### Results of the volume per atom search over crystals that contain lanthanum

The question was which of 12 crystals that contain lanthanum has a volume per atom of 16.1 Å³, within 0.8 Å³. I calculated the volume per atom one candidate at a time with PBE in VASP. Each candidate's mean atomic mass was known in advance:

| candidate | mean atomic mass (u) |
|---|---|
| RbKLa2Te4 (C2/m) | 114.1 |
| LiLaZrHfO6 (I-4) | 51.2 |
| La11Co4Ge6 (C2/m) | 104.7 |
| LaCo2SiGe (P4/nmm) | 71.5 |
| LaYMn4Si4 (P4/mmm) | 56.0 |
| LaB6 (Pm-3m) | 29.1 |
| NaLaTeSe (R3m) | 92.1 |
| La2Al6NiPd (P4mm) | 60.5 |
| La2YAl3O9 (P-3m1) | 39.4 |
| LaTlSeS (R3m) | 113.6 |
| La2CoCuSb4 (P-4m2) | 110.9 |
| LaCo3NiB (P6/mmm) | 64.2 |

To choose, I relied on what earlier results show for crystals that contain lanthanum: where the mean atomic mass is higher, the volume per atom is mostly larger too. The first candidate was NaLaTeSe, and its volume per atom came out as 31.9 Å³. With the result too high, La2YAl3O9 came next because of its lower mean atomic mass (39.4 u). It gave 10.8 Å³. A straight line through the last two results puts the target at a mean atomic mass of about 52.6 u. Of the candidates left, LiLaZrHfO6 comes nearest (51.2 u), and it gave 13.4 Å³. The last two results, joined by a straight line, point to a mean atomic mass of about 63.5 u. Among those left, LaCo3NiB is closest with 64.2 u. Its result was 12.9 Å³. Contrary to the rule of thumb, LaCo3NiB ended up further from the target, so other things besides the mean atomic mass matter too. To bring the value up, I chose LaCo2SiGe, with a higher mean atomic mass of 71.5 u, and it gave 16.5 Å³. That matches the target of 16.1 Å³, so the search among the crystals ended here after five runs.